Adjustment of biaxial strain in the (0001) plane to reach the required in-plane stress of SiGe2Sn (R3m)

At which biaxial strain in the (0001) plane does the in-plane stress of SiGe2Sn (R3m) come to 1.6 GPa, within 0.4 GPa? Calculations with rev-vdW-DF2 in VASP 6.6.1 answer this. Calculations can be carried out for -3, -1.5, +1.5 and +3 % only, and at no other setting.

The search starts at +3 %, which gives 3.5 GPa. Value so far: too high. Known behaviour: more stretching needs more tensile stress. Next setting: −1.5 %, result −2.0 GPa.

From a straight line through the two latest results, the target falls at roughly +1.4 %. The closest available setting is +1.5 %. It yields 1.9 GPa. This satisfies the tolerance, so no further runs are needed. Total: three runs.

The runs are summarized below in the sequence in which they were carried out.

```
strain (%)	in-plane stress (GPa)
3	3.5
-1.5	-2.0
1.5	1.9
```